Here the goal is a mean nearest-neighbour distance of 3.1635 Å for PbS (rock salt), within 0.0100 Å, and the setting to vary is share of S replaced by Te. All runs use PBEsol in VASP. The available runs are at 0, 25, 50, 75 and 100 %, and computing at any other setting was not possible.

I began at 25 % and got 3.0283 Å.

To see which way to go from a value that is too low, a second run at 75 % is needed. It gives 3.1638 Å.

Close enough: the result is within tolerance, and two runs were needed in total.

Exactly 3.1635 Å would fall at about 74.9 %, interpolated between the runs.